**Searching crystals that contain magnesium for a crystal with a wanted effective electron mass**

Which of 11 crystals that contain magnesium has an effective electron mass of 0.211 mₑ, within 0.010 mₑ? We calculate the effective electron mass one candidate at a time with r2SCAN in GPAW 26.7.0. From earlier calculations, the candidates have the following values of band gap.

\begin{tabular}{lr}
\hline
candidate & band gap (eV) \\
\hline
Sr2CaMgC4O12 (Pm) & 5.231 \\
SrMgO2 (P4/mmm) & 2.608 \\
MgGeAsP (I2\_12\_12\_1) & 1.587 \\
Mg4ZnO5 (C2/m) & 4.399 \\
Mg2Zn3Cd2HgTe8 (Cm) & 1.410 \\
Mg3Zn3In4N8 (C2) & 0.303 \\
Mg6Te4SeS (P3) & 2.652 \\
Mg5Hg3SeS7 (P3m1) & 1.019 \\
MgCdO2 (Pm) & 1.073 \\
MgCd2Se2S (P3m1) & 0.737 \\
MgCd5Se3S3 (P3m1) & 1.371 \\
\hline
\end{tabular}

Since earlier results for crystals that contain magnesium mostly pair a larger band gap with a larger effective electron mass, we choose candidates accordingly.

Starting with Mg6Te4SeS, we obtain an effective electron mass of 0.231 mₑ.

The result is above the target. Next is MgGeAsP, with a smaller band gap of 1.587 eV, giving 0.402 mₑ.

The result for MgGeAsP breaks the rule of thumb, a reminder that the band gap is not the only factor. The search continues. To bring the value down, the search moves to a smaller band gap and takes Mg5Hg3SeS7 (1.019 eV), which gives 0.206 mₑ.

This crystal is the one we were looking for, and the search ends here after three runs.